## Search for a specified lattice parameter a in crystals of the CdI2 type that contain platinum

Using EAM in LAMMPS 22 Jul 2025, we calculate the lattice parameter a of 9 crystals of the CdI2 type that contain platinum one by one until a value of 2.5913 Å, within 0.0070 Å, is found. The mean atomic mass, known beforehand for all candidates, is given in the table below.

```
candidate  mean atomic mass (u)
Ni2Pt                       104
NiPt2                       150
Cu2Pt                       107
AuPt2                       196
Co2Pt                       104
PdPt2                       166
Ag2Pt                       137
Pd2Pt                       136
CuPt2                       151
```

For crystals of the CdI2 type that contain platinum, earlier results indicate that the lattice parameter a is mostly larger where the mean atomic mass is higher. This trend guides the search. We start with CuPt2, which gives 2.6953 Å. Being above the target, the result calls for a lower mean atomic mass. The next candidate, Cu2Pt at 107 u, gives 2.6099 Å. This is above the target, so a crystal with a lower mean atomic mass is next: Ni2Pt, with 104 u. It gives 2.5940 Å. This crystal meets the target, and no further candidates are examined.